The minimum direct gap of AlInAs2 (P-4m2) depends on the biaxial strain in the (001) plane. We look for the biaxial strain in the (001) plane that gives 0.74 eV, within 0.01 eV. For this we run PBE calculations in GPAW. Structure relaxation was done separately, with PBEsol. The runs are limited to -1.2, 0, +1.2 and +2.4 %.

The first setting tried is 0 %. It yields 0.72 eV. This value is too low. One run does not show which way to go. So we make a second run at +2.4 %. It gives 0.65 eV. The last two runs give a linear estimate of about −0.7 %. The nearest available setting is −1.2 %. There we get 0.74 eV. The value lies within the tolerance. We stop after three runs.

Here are all of these runs in one table. The first row is the earliest run.

| strain (%) | minimum direct gap (eV) |
|---|---|
| 0 | 0.72 |
| 2.4 | 0.65 |
| −1.2 | 0.74 |